### Reaching a target volume per atom in GaBAsN (P-6m2) by varying the pressure

To find the pressure at which GaBAsN (P-6m2) has a volume per atom of 16.336 Å³, within 0.070 Å³, a series of PET-MAD-S 1.6+D3(BJ) calculations was run in UPET 0.3.1. Only the settings 0, 0.5, 1, 1.5 and 2 GPa were available for the runs.

We start at 0 GPa, where the calculation yields 17.466 Å³.
At this point the result is too high. It is known that pressure lowers the volume per atom. This points the search toward 0.5 GPa, where the value is 17.003 Å³.
A straight line through the last two runs reaches the target at about 1.22 GPa. The nearest available setting is 1 GPa, which gives 16.656 Å³.
From the last two runs, a linear estimate puts the target at about 1.46 GPa. The closest setting available is 1.5 GPa, and there the result is 16.381 Å³.
This meets the target of 16.336 Å³ within the tolerance, so the search stops after four runs.